Question: at which biaxial strain in the (001) plane does the mean nearest-neighbour distance of C (diamond) reach 1.519 Å, within 0.002 Å? Calculations with PBEsol in GPAW are used to find out. We can set up runs at -2, -1, 0, +1 and +2 % and at no other setting.

Beginning with 0 %, the value comes out at 1.538 Å. So far the value is too high. Known from physics: stretching a crystal usually moves its atoms apart. Next run uses -1 % and gives 1.529 Å. A straight line through the last two runs reaches the target at about -2.1 %. The nearest available setting is -2 %, which gives 1.520 Å. Target reached, and the search ends after three runs.